We searched 10 crystals that contain tantalum for an effective hole mass of 0.681 mₑ within 0.090 mₑ, running LDA in VASP on one candidate at a time.

From earlier calculations, the candidates had the following values of minimum direct gap:

<table>
<tr><th>candidate</th><th>minimum direct gap (eV)</th></tr>
<tr><td>TaAgO3 (cubic perovskite)</td><td>2.1</td></tr>
<tr><td>Ta3SbO10 (Pmm2)</td><td>2.1</td></tr>
<tr><td>NaTaO2 (P6_3/mmc)</td><td>1.5</td></tr>
<tr><td>TaNbH2O6 (R32)</td><td>2.5</td></tr>
<tr><td>Ta2O5 (Cmmm)</td><td>2.7</td></tr>
<tr><td>TaAlGe2O6 (Fm-3m)</td><td>2.0</td></tr>
<tr><td>TaGaO4 (P1)</td><td>4.0</td></tr>
<tr><td>LuTaO4 (I-4m2)</td><td>2.9</td></tr>
<tr><td>LaTaO4 (P2_1/c)</td><td>3.5</td></tr>
<tr><td>Ba3TaGa3Si2O14 (P321)</td><td>4.0</td></tr>
</table>

Earlier results for crystals that contain tantalum showed that those with a larger minimum direct gap mostly had a larger effective hole mass, and this guided the choice.

We started with TaGaO4, which gave 1.923 mₑ. The value exceeded the target, so we moved to a smaller minimum direct gap and took Ta2O5 (2.7 eV), which gave 2.086 mₑ. Ta2O5 did not follow the rule of thumb, and its result moved away from the target. The minimum direct gap was clearly not all that mattered, and we kept going. Since the result was too high, we chose NaTaO2, with a smaller minimum direct gap of 1.5 eV. It gave 0.602 mₑ. That matched the target of 0.681 mₑ, so the search stopped after three runs.